The aim is to find, among 13 crystals that contain niobium, a crystal with a formation energy of -2.815 eV/atom, to within 0.100 eV/atom. Each candidate is calculated in turn with mBEEF in VASP.

The mean atomic mass is already known for each candidate, as listed below.

```json
[
  {"candidate": "Nb4WC2N3 (P-6m2)", "mean atomic mass (u)": 62.15},
  {"candidate": "NbAl2W5 (P-4m2)", "mean atomic mass (u)": 133.26},
  {"candidate": "HfNbO4 (P-42_1m)", "mean atomic mass (u)": 55.90},
  {"candidate": "NbWMo2 (P4/mmm)", "mean atomic mass (u)": 117.16},
  {"candidate": "TaNbGa2O8 (P2)", "mean atomic mass (u)": 45.11},
  {"candidate": "TaNbBi2O8 (P2)", "mean atomic mass (u)": 68.32},
  {"candidate": "NbMo (Cmmm)", "mean atomic mass (u)": 94.43},
  {"candidate": "Nb3B2 (P4/mbm)", "mean atomic mass (u)": 60.07},
  {"candidate": "TiNbSi (P-62m)", "mean atomic mass (u)": 56.29},
  {"candidate": "KNbO3 (R3m)", "mean atomic mass (u)": 36.00},
  {"candidate": "Zr2NbSi2 (P4/mbm)", "mean atomic mass (u)": 66.30},
  {"candidate": "NbWMo2 (F-43m)", "mean atomic mass (u)": 117.16},
  {"candidate": "NbCo2Ru (P4/mmm)", "mean atomic mass (u)": 77.96}
]
```

Earlier results for crystals that contain niobium show that those with a higher mean atomic mass mostly have a higher formation energy. I use this to guide the choice. Starting with TiNbSi, I obtain -0.648 eV/atom. Above the target, so the next candidate should have a lower mean atomic mass. KNbO3, at 36.00 u, gives -2.796 eV/atom. This crystal fits the requirement. Search complete.